Identifying which of the crystals of three elements meets a set maximum zone-centre phonon frequency without LO shift

Calculations with PET-OMat-S in UPET were run on one candidate at a time to find which of 12 crystals of three elements had a maximum zone-centre phonon frequency without LO shift of 278.04 cm⁻¹, within 10.00 cm⁻¹.

Values of mean nearest-neighbour distance for each candidate, taken from earlier calculations, were as follows.

| candidate | mean nearest-neighbour distance (Å) |
|---|---|
| TaW2Mo2 (C2/m) | 2.7419 |
| Al6AsP5 (C222) | 2.3931 |
| AlPtMo6 (Pm-3) | 2.5293 |
| Sn7TeSe6 (C2/m) | 3.0263 |
| Ge2Sn3C (I-4m2) | 2.4879 |
| Mn3Co3Pt2 (P4mm) | 2.5532 |
| ThRu2Ge2 (I4/mmm) | 2.6269 |
| CaCuBi (P6_3mc) | 2.8692 |
| AgAuSn8 (C222) | 2.9212 |
| IrRuSi2 (P4/mmm) | 2.5683 |
| Be4CdTe5 (I-4m2) | 2.5047 |
| Na3SbSe4 (I-43m) | 2.7414 |

The choice was guided by earlier results for crystals of three elements: in most of them, a larger mean nearest-neighbour distance came with a lower maximum zone-centre phonon frequency without LO shift.

For the first candidate, IrRuSi2, the calculated maximum zone-centre phonon frequency without LO shift was 388.03 cm⁻¹. The value was too high. The search moved to a larger mean nearest-neighbour distance with TaW2Mo2 (2.7419 Å), which gave 229.25 cm⁻¹. A straight line through the last two results gave about 2.6886 Å for the mean nearest-neighbour distance at the target. The candidate left closest to this was Na3SbSe4, at 2.7414 Å, and it gave 238.97 cm⁻¹. The result was below the target, so the next candidate had a smaller mean nearest-neighbour distance. This was ThRu2Ge2 (2.6269 Å), which gave 278.98 cm⁻¹. This crystal met the tolerance, and the search ended with it. In total, four runs were made.